# Setting the mean nearest-neighbour distance of ZrS2 (single layer): a search over share of S replaced by Se

Calculations with GFN1-xTB in tblite 0.8.0 determine the share of S replaced by Se at which ZrS2 (single layer) has a mean nearest-neighbour distance of 2.550 Å, to within 0.006 Å. The available settings are limited to 0, 25, 50, 75 and 100 %.

The search begins at 100 %, with a result of 2.665 Å. Run one sat at the edge of the available settings and came out too high. With one side left to search, 75 % is next. Result: 2.608 Å. A straight line through the last two runs reaches the target at about 50 %. The nearest available setting, 50 %, gives 2.577 Å.

From a straight line through the two latest results, the target is expected near 28 %. At 25 %, the nearest setting available, the result is 2.561 Å. The last two runs, joined by a straight line, put the target near 8 %. The run at 0 %, the closest setting available, gives 2.546 Å. This meets the target of 2.550 Å within tolerance, so no further runs are needed.